We look for a crystal with a formation energy of -0.99 eV/atom, within 0.06 eV/atom, among 12 crystals that contain hydrogen. Each candidate is calculated separately with rev-vdW-DF2, using VASP.

The mean nearest-neighbour distance of each candidate is already known from earlier calculations and is listed in the table below.

```
candidate,mean nearest-neighbour distance (Å)
KInH2O2 (Amm2),1.439
TlAuH4 (Cmmm),1.873
Sn2H2Se (C2/m),2.135
FeAgH4 (Cmmm),1.708
InPbH2N (P-6m2),2.239
SiH (P-3m1),1.502
MnH4SCl2O (C2),1.534
Zn3H4O5 (P-3m1),1.361
H2O (C222_1),1.077
AlAuH4 (Cmmm),1.632
CuPbH12N2O6 (P-1),1.111
AuBiH4 (Cmmm),1.871
```

Among crystals that contain hydrogen, a larger mean nearest-neighbour distance has mostly gone together with a higher formation energy in earlier results, and the search uses this as a guide. For AuBiH4, the first candidate, the result is 0.48 eV/atom. The value is above the target. The next candidate therefore has a smaller mean nearest-neighbour distance: CuPbH12N2O6, at 1.111 Å, gives -0.76 eV/atom. As the result exceeds the target, we turn to a crystal with a smaller mean nearest-neighbour distance, namely H2O (1.077 Å), which yields -1.02 eV/atom. The result falls within the tolerance, so this crystal is the one sought, found after three runs.